To find a crystal among 10 crystals of four elements whose volume per atom equals 18.480 Å³ within 0.600 Å³, we calculated the volume per atom candidate by candidate using PBE in VASP 6.6.1. The known values of the mean atomic mass for the candidates are collected in the following table.

| candidate | mean atomic mass (u) |
|---|---|
| NiAg2PtMo4 (Pmm2) | 106.66 |
| VBiN2F2 (Cmmm) | 54.32 |
| GePb5Se2S4 (C2/m) | 116.23 |
| TiCo3Ir3Mo (Pm) | 112.16 |
| ZrHfSi2O8 (Cmm2) | 37.82 |
| Y4TeSeO4 (Cmmm) | 62.62 |
| Sr2TiNbSe6 (P4/mmm) | 78.98 |
| GaCuPCl (R3m) | 49.92 |
| YScAlN3 (Imm2) | 33.81 |
| Sr2Ag2BiAs (P-6m2) | 112.48 |

Since earlier results for crystals of four elements show that a larger volume per atom is mostly found where the mean atomic mass is higher, the search was directed accordingly.

The initial calculation, for YScAlN3, gives 11.764 Å³. The value falls short of the target, and we therefore selected Y4TeSeO4, whose mean atomic mass of 62.62 u is higher. Its calculation gives 18.679 Å³. With agreement within the tolerance, this crystal is the one sought, found after two runs.